We run the unnamed code with HSE06 on GeO2 (rutile) and change the share of Ge replaced by Pb until the lattice parameter c lands on 2.9181 Å, within 0.0070 Å. Here the calculations cover 0, 6.25, 12.5 and 25 % and no other settings.

Our first try is at 0 %, and it comes out at 2.8621 Å. Starting at an end of the range, we get a value that is too low. That leaves one direction to search in. 12.5 % comes next and gives 2.9211 Å. This one lands close enough to 2.9181 Å, inside the tolerance, and the search ends.